Exercise: at which strain along [001] under uniaxial stress does the uniaxial stress of Fe2Ni2O (Cmmm) reach −3.5 GPa, within 0.3 GPa? We answer this with calculations using PBEsol in GPAW 26.7.0. Only the following settings can be computed: -1.5, -0.75, +0.75 and +1.5 %.

At −0.75 %, the first calculation gives −1.6 GPa. We have a value that is too high. It is known that more stretching needs more tensile stress. This points to −1.5 % as the next setting. That run gives −3.6 GPa. That is within the tolerance, and no further run is needed. The exact target of −3.5 GPa would lie at about −1.462 %, by interpolation between the runs.